Tuning the volume per atom of Zn2TeSe (P-4m2) through the biaxial strain in the (001) plane

I looked for the biaxial strain in the (001) plane at which Zn2TeSe (P-4m2) has a volume per atom of 24.53 Å³, within 0.04 Å³. The runs used PBEsol in Quantum ESPRESSO 7.5. The calculations can only be done at -3.6, -2.4, -1.2 and 0 %, so those are the values to pick from.

First I tried 0 %. The result was 25.07 Å³.

The value so far is too high. We know that stretching a crystal usually gives it more volume. So I tried -1.2 % next. It gives 24.82 Å³.

A straight line through the last two runs reaches the target at about -2.6 %. The nearest available setting is -2.4 %. It gave 24.55 Å³.

This lies within the tolerance of the target. The search took three runs.